Tuning the volume per atom of MgZnSi2O6 (R3) by biaxial strain in the (10-10) plane

At which biaxial strain in the (10-10) plane does MgZnSi2O6 (R3) have a volume per atom of 9.26 Å³? Tolerance 0.01 Å³. Runs use rigid-ion Morse in LAMMPS. Settings are limited to 0, +0.5, +1 and +1.5 %. Other values cannot be run.

Run 1, at 0 %, gives 9.16 Å³. So far the value is too low. We know that stretching a crystal usually gives it more volume. That points to +0.5 %, which gives 9.22 Å³. By a straight line through the last two points, the target lies at about +0.83 %. The run at +1 %, the closest setting available, gives 9.28 Å³. +0.5 % and +1 % are neighbours, and the target of 9.26 Å³ falls between their results. Neither is close enough. The search ends without a match. Best is +1 %, at 9.28 Å³. Linear interpolation gives about +0.83 % for the target.

Table of runs, in order:

```
strain (%)  volume per atom (Å³)
0                           9.16
0.5                         9.22
1                           9.28
```